**Locating a wanted work function among films that contain boron**

Which of 9 films that contain boron has a work function of 6.185 eV, within 0.050 eV? The work function is calculated with LDA in CP2K, one candidate at a time. Earlier calculations give the following mean nearest-neighbour distance for each of the candidates.

| candidate | crystal structure | film | mean nearest-neighbour distance (Å) |
|---|---|---|---|
| CaGeBP(100) | P4/nmm | 6.0 Å | 2.19 |
| Mn3BP2(100) | – | 8 Å, B at the surface | 2.13 |
| LaB6(110) | Pm-3m | 11.7 Å | 1.85 |
| ZrB12(001) | Fm-3m | 3.7 Å | 1.73 |
| AlMoB(001) | Cmcm | 6.2 Å | 2.13 |
| CoB(001) | Pnma | 5.8 Å | 1.87 |
| NiB(001) | Cmcm | 5.9 Å | 1.90 |
| BP(110) | zinc blende | 4.8 Å | 1.91 |
| Co2MoB4(100) | Immm | 6.0 Å | 1.89 |

Since earlier results for films that contain boron show that those with a larger mean nearest-neighbour distance mostly have a smaller work function, the mean nearest-neighbour distance of each candidate offered a guide to where its work function would lie. Mn3BP2(100) is calculated first. Its work function is 4.718 eV. With the value too low, a candidate with a smaller mean nearest-neighbour distance follows. LaB6(110), whose mean nearest-neighbour distance is 1.85 Å, gives 5.272 eV. The result lies below the target. The next candidate therefore has a smaller mean nearest-neighbour distance: ZrB12(001), at 1.73 Å, which gives 6.210 eV. This crystal is the one that was looked for, and the search ends after three runs.